We now ask at which biaxial strain in the (001) plane the density of SiGeO4 (Pmn2_1) reaches 5.00 g/cm³, to within 0.01 g/cm³, and we answer this with calculations using rigid-ion Morse in LAMMPS. In answering this, we are restricted to the settings at which a run can be made, namely 0, +0.8, +1.6 and +2.4 %.

Our first run is made at 0 % and returns 5.14 g/cm³.

So far the result is too high. Physics tells us that stretching a crystal usually lowers its density, and following that hint we move to +0.8 %, where the value comes out at 5.09 g/cm³.

A linear estimate from the last two runs places the target near +2.24 %. The nearest setting we can use is +2.4 %, and there the calculation gives 5.00 g/cm³.

Since this is within the tolerance of the target, the search ends at this point.